# Finding the strain along [0001] under uniaxial stress at which CaZn2P2 (P-3m1) reaches a target band gap

In this protocol the strain along [0001] under uniaxial stress is varied until the band gap of CaZn2P2 (P-3m1), calculated with WC in FLEUR, matches 0.541 eV within 0.009 eV. As a preliminary step, the crystal structures had been relaxed with PBEsol, and these structures were then used unchanged. Within the present set of calculations, the setting can take only the values -3, -2, -1 and 0 %, and values in between are not accessible.

A first calculation at -2 % gives a value of 0.626 eV. This value is too high, and since a single run does not show which way to go, a second run is made at -1 %. It gives 0.707 eV. Drawing a straight line through the two most recent results, we estimate that the target is reached near -3.0 %. We therefore run at -3 %, the closest available setting, and obtain 0.542 eV. This lies within the tolerance around the target of 0.541 eV, so the search ends here after three runs.

Below, the runs are listed one by one in the order in which they were made.

```
strain (%)	band gap (eV)
-2	0.626
-1	0.707
-3	0.542
```